# Pressure needed to reach a target change in volume per atom in Al5InN6 (P3m1)

The task is to find the pressure at which Al5InN6 (P3m1) has a change in volume per atom of −2.38 %, to within 0.30 %. The calculations use SCAN in VASP. For this question, results exist at 5, 10, 15 and 20 GPa only.

A first calculation at 10 GPa yields −4.53 %. The value is below the target. One run alone does not show the direction, so we try 5 GPa next and obtain −2.39 %. The value is within the tolerance, which completes the search after two runs.